To find which of 11 crystals that contain gallium has an effective electron mass of 0.13 mₑ, within 0.02 mₑ, we run PBE calculations in the unnamed code on one candidate at a time.

From earlier calculations we already know the band gap for each candidate:

```
candidate       structure  band gap (eV)
Ga2In3P5            I-4m2            0.7
GaAlSb2            Pmn2_1            0.5
Lu3ScAl2Ga2O12         R3            4.1
AlGa2N3              C2/m            0.7
YAlGaN3                Cm            2.4
AlGaSeO6          P-42_1m            0.6
Sc3GaIn2N6             R3            1.6
CaAlGa3O7              P1            2.8
ScGaSi2O7              C2            4.0
GdGa3O6                R3            2.4
GaInCdSe4             I-4            1.1
```

In earlier results for crystals that contain gallium, the effective electron mass mostly rises with the band gap, so a larger band gap points to a larger effective electron mass. This guides our choice.

Candidate one is GaAlSb2, and its effective electron mass is 0.03 mₑ. Since the value is too low, the next candidate has a larger band gap: GaInCdSe4 with 1.1 eV, giving 0.12 mₑ. That meets the target: GaInCdSe4 gives 0.12 mₑ. The search took two runs.